# Searching crystals of space group I4/mmm for a wanted maximum zone-centre phonon frequency without LO shift

This section looks for a crystal among 12 crystals of space group I4/mmm whose maximum zone-centre phonon frequency without LO shift is 207 cm⁻¹, give or take 10 cm⁻¹. Candidates are calculated one by one with LDA in GPAW.

Earlier calculations give the mean nearest-neighbour distance of each candidate, as listed below.

| candidate | mean nearest-neighbour distance (Å) |
|---|---|
| Zr2Ag | 2.951 |
| Zr2Au | 2.927 |
| BaPd2P2 | 2.583 |
| YAu2 | 2.949 |
| Zr2Cu | 2.786 |
| NiCuSn | 2.491 |
| TiAl3 | 2.673 |
| BaAl4 | 2.815 |
| WSi2 | 2.580 |
| Al2Ir | 2.600 |
| Sr2Hg | 3.324 |
| Bi2SeO2 | 2.479 |

Looking at earlier results for crystals of space group I4/mmm, a larger mean nearest-neighbour distance usually comes with a lower maximum zone-centre phonon frequency without LO shift. The search makes use of this.

We begin with WSi2, whose maximum zone-centre phonon frequency without LO shift comes out as 451 cm⁻¹. That is too high, so we turn to a crystal with a larger mean nearest-neighbour distance: Zr2Ag, whose mean nearest-neighbour distance is 2.951 Å. It gives 205 cm⁻¹. So this crystal is the one sought, found in two runs.